The share of Sn replaced by Al at which AuSn (NiAs type) reaches a target lattice parameter a

The question is which share of Sn replaced by Al gives AuSn (NiAs type) a lattice parameter a of 4.309 Å, within 0.005 Å. It is answered by calculations with PET-OMAD-S, carried out in UPET. Calculations are available only at the following settings: 0, 6.25, 12.5 and 25 %.

The first run, at 0 %, gives 4.326 Å. The search proceeds to 12.5 % and obtains 4.273 Å. This follows from the first run, made at the edge of the range, having returned too high a value, which left only one side to explore. Drawing a straight line through the last two results gives about 4.0 % for the target. The run is made at 6.25 %, the nearest available setting, and yields 4.300 Å. The search ends without a suitable setting. The target of 4.309 Å lies between the results for the adjacent settings 0 % and 6.25 %, yet both fall outside the tolerance. The closer of the two is 6.25 %, with 4.300 Å. A straight line between them reaches the target at roughly 4.1 %.

The following table gives each of these runs in turn, in the order in which they were carried out.

```
share replaced (%)  a (Å)
0                   4.326
12.5                4.273
6.25                4.300
```